Here we search among 14 crystals that contain tin for one with an effective hole mass of 3.264 mₑ, within 0.100 mₑ. Each candidate is calculated in turn with LDA in SIESTA 5.4.2.

For each candidate, the band gap is available from previous calculations and is listed below.

\begin{tabular}{lrr}
\hline
candidate & structure & band gap (eV) \\
\hline
Sc2ZnSnN4 & Pm & 0.931 \\
ZnSnO2 & I4mm & 1.251 \\
ZrSnPb2O6 & P4/mmm & 2.283 \\
SnPbO2 & P4/nmm & 0.348 \\
SnSiO4 & P321 & 2.054 \\
CaCu2SnSe3S & Cm & 0.452 \\
Cd2SnPb2S5 & R3m & 0.486 \\
Zr3Si4SnS2O14 & Pm & 1.472 \\
K2SnO3 & Pnma & 2.250 \\
Sn5PbO8 & P-1 & 1.171 \\
Ge3SnO8 & Immm & 0.897 \\
K8SiSn3O12 & Pm & 2.368 \\
Sn4SeS7 & Pm & 0.625 \\
Sn2Pb2Se3S & Pm & 0.567 \\
\hline
\end{tabular}

Among crystals that contain tin, a larger band gap has mostly gone together with a larger effective hole mass in earlier results. This helps us decide which candidate to try. We start with CaCu2SnSe3S, which gives 0.641 mₑ. Since this falls short, the next candidate should have a larger band gap. We take K8SiSn3O12, with 2.368 eV, and get 3.415 mₑ. A straight line through the last two results puts the target at a band gap of about 2.264 eV. Of the candidates left, K2SnO3 comes nearest (2.250 eV), and it gives 3.295 mₑ. With this result inside the tolerance, the search has found its crystal after three runs.